The goal is a lattice parameter a of 9.1876 Å for WMoSe6 (Pmma), with a tolerance of 0.0050 Å, and the setting we vary is the pressure. Each run is a PBE+D3(BJ) calculation in VASP. Runs exist for 0, 0.5, 1 and 2 GPa. Those are the only settings we can pick from.

So first we try 0 GPa. That gives 9.2414 Å. The current value is too high. It is known that pressure usually shortens the lattice parameters. Following that, the next setting is 0.5 GPa, with a result of 9.2097 Å. A straight line through the last two results hits the target at roughly 0.85 GPa. The nearest setting to that is 1 GPa, which gives 9.1865 Å. This is close enough to the target of 9.1876 Å, and we can stop.

The table below gathers the runs we just walked through, listed in the order they were done.

```
pressure (GPa)   a (Å)
0               9.2414
0.5             9.2097
1               9.1865
```